This search looked for the pressure that brought the density of NbB2 (P6/mmm) to 7.18 g/cm³, with a tolerance of 0.01 g/cm³, using PET-OMAD-S in UPET. Runs were possible only at the following settings: 0, 2, 4, 6 and 8 GPa.

The first run, at 0 GPa, gave 6.96 g/cm³. Because pressure raises the density, a result that was too low indicated which side to search next. The workflow ran 2 GPa and obtained 7.01 g/cm³.

A straight line through the last two runs reached the target at about 8.8 GPa. The nearest setting available was 8 GPa, which gave 7.18 g/cm³. With the result within the tolerance around the target of 7.18 g/cm³, the search was complete after three runs.